The question was which of 10 crystals that contain selenium has a maximum zone-centre phonon frequency without LO shift of 184.3 cm⁻¹, within 5.0 cm⁻¹. The maximum zone-centre phonon frequency without LO shift had to be calculated with PET-MAD-S 1.6 in UPET 0.3.1 for one candidate at a time.

For each candidate, the mean nearest-neighbour distance has been calculated previously and is given in the following table.

\begin{tabular}{lr}
\hline
candidate & mean nearest-neighbour distance (Å) \\
\hline
Ag2SnTe2Se (Cmc2\_1) & 2.69 \\
NaBiTeSe (R3m) & 3.04 \\
Cd5Te4Se (I-4) & 2.76 \\
Pb4TeSeS2 (C2/m) & 3.05 \\
Al2TeSe (P4/mmm) & 2.96 \\
SnPb3Te2Se2 (R3m) & 3.13 \\
ZnPbSeS (Pmm2) & 2.57 \\
Mg5TeSe4 (I-4m2) & 2.61 \\
MgPbSe2 (P3m1) & 2.67 \\
ZnPbSe2 (P6\_3mc) & 2.59 \\
\hline
\end{tabular}

Among crystals that contain selenium, a larger mean nearest-neighbour distance has mostly gone together with a lower maximum zone-centre phonon frequency without LO shift in earlier results, and this guided the search.

The first calculation, for Al2TeSe, gave 198.8 cm⁻¹. This value is too high. A larger mean nearest-neighbour distance was called for, so I chose Pb4TeSeS2, at 3.05 Å, which gave 181.2 cm⁻¹. This crystal is therefore the one sought, found after two runs.